Finding the pressure that gives WMoO6 (P4mm) a chosen lattice parameter a

The aim is to set the pressure so that WMoO6 (P4mm) reaches a lattice parameter a of 5.296 Å, to within 0.002 Å. Calculations with PBE in GPAW are used for this. We can only run the calculations at 0, 1.5, 3, 4.5 and 6 GPa.

Run one, at 0 GPa, returns 5.312 Å. So far the value is too high. Since pressure usually shortens the lattice parameters, the search moves to 3 GPa. The result is 5.295 Å. That lies within the tolerance. The search is complete after two runs.